Controlling the band gap of HfSeS (P3m1) with the number of layers: a worked exercise

Problem: at which number of layers does the band gap of HfSeS (P3m1) reach 0.434 eV, within 0.010 eV? We answer this with calculations using LDA in FLEUR. The geometries used here come from an earlier relaxation with PBE+D3(BJ). The calculations are limited to the settings 1, 2, 3 and 4 layers.

Start with a run at 2 layers. This gives 0.510 eV.

This is too high. One run alone does not tell us which way to go, so we try 3 layers. It gives 0.431 eV. This is within the tolerance. The search ends here.